For MgZnCl4 (C2/m), we look for the biaxial strain in the (100) plane that gives an in-plane stress of -0.76 GPa (within 0.10 GPa). Calculations with PBE+D3(BJ) in the unnamed code will tell us. The available settings are -1.6, -0.8, +0.8 and +1.6 %. No values in between can be computed here.

First try: +0.8 %. This gives 0.71 GPa. Physics tells us that more stretching needs more tensile stress. The value is too high, so we step to -0.8 %. The result is -0.75 GPa. The result lies within the tolerance. The search is over after two runs.